We want to find the pressure at which MoS2 (2H-MoS2 type) has a density of 6.2 g/cm³, within 0.2 g/cm³. The runs are done with PBEsol in the unnamed plane-wave code. Keep in mind that calculations are available only at -2, -1, 0, 3, 7, 15, 30, 50, 75 and 100 GPa, so the answer has to be one of these settings.

Starting at 0 GPa, we find 5.4 g/cm³. So far the result is too low. Recall that pressure raises the density. Following that, we try 3 GPa next and obtain 5.6 g/cm³. From the last two runs, a linear estimate gives roughly 12.0 GPa. The closest available choice is 15 GPa, where we find 6.2 g/cm³. This is within the tolerance, so the search stops here.